This section determines the biaxial strain in the (010) plane that brings the band gap of Zn3HgSe4 (Pm) to 0.54 eV, to within 0.01 eV, using PBE+D3(BJ) as implemented in CP2K. Before these calculations, the structures had been relaxed with PBEsol. Calculations are available only at the settings -1.5, -1, -0.5 and 0 %.

The first run, at 0 %, gives 0.49 eV.

The result of the first run, made at an end of the range, is too low. Only settings on one side are left, and -0.5 % comes next, giving 0.54 eV.

Since this value is within the tolerance of the target value, no further runs are needed.